**Search over share of Si replaced by Ga for a target distance to the site's neighbours of CaAl2Si2 (P-3m1)**

I wanted to find the share of Si replaced by Ga at which CaAl2Si2 (P-3m1) had a distance to the site's neighbours of 2.5943 Å, to within 0.0030 Å, and ran SevenNet-l3i5 calculations in SevenNet to find it. The calculations could only be run at 0, 8.33, 16.67 and 25 %.

At 8.33 %, the first result was 2.5653 Å. Too low, and one point was not enough to know the direction. A second run at 16.67 % gave 2.5665 Å. The step was in the right direction but too small. Going further to 25 % gave 2.5945 Å. Since that was close enough to 2.5943 Å, no further runs were needed.